**Finding the biaxial strain in the (001) plane at which Ga2CuO4 (spinel) reaches a target volume per atom**

The target for Ga2CuO4 (spinel) is a volume per atom of 10.363 Å³, within 0.020 Å³. The setting to find is the biaxial strain in the (001) plane, and CHGNet 0.3.0 calculations in the chgnet package are used for it. The choice is limited to -4.5, -3, -1.5 and 0 %. Settings in between can't be run.

The search begins at -3 %, with a result of 10.516 Å³.

So far the result is too high. We know that stretching a crystal usually gives it more volume. That points to -4.5 %, which gives 10.374 Å³.

Good enough. The search is finished.